Task: among 9 films with (110) faces, find one with an ionisation energy of 4.79 eV ± 0.10 eV. Candidates are calculated one by one with HSE06@PBE in GPAW. Relaxation of the structures had been done with LDA in advance. Earlier calculations give the band gap of all candidates. They are collected in the following table.

```
candidate     crystal structure                     film  band gap (eV)
PbSe(110)             rock salt                   17.4 Å            1.0
Ta2O5(110)                 Cmmm                    3.7 Å            4.7
MgCd3O4(110)                  –  14 Å, Mg at the surface            1.5
Na2S(110)          antifluorite                    6.8 Å            3.1
SrF2(110)              fluorite                    6.0 Å            7.2
KNaH2(110)                    –   10 Å, K at the surface            3.8
AgInTe2(110)              I-42d                    4.5 Å            2.3
ZrSiO4(110)            I4_1/amd                    9.3 Å            6.5
ZnTe(110)           zinc blende                   10.6 Å            2.5
```

For films with (110) faces, a larger band gap has mostly been found together with a higher ionisation energy in earlier results. The next candidate was selected on this basis.

The first candidate is AgInTe2(110). Its ionisation energy comes out as 5.80 eV. Since the result is too high, PbSe(110) follows, its band gap being smaller at 1.0 eV. It gives 4.76 eV. This crystal is the one sought, and the search ends here.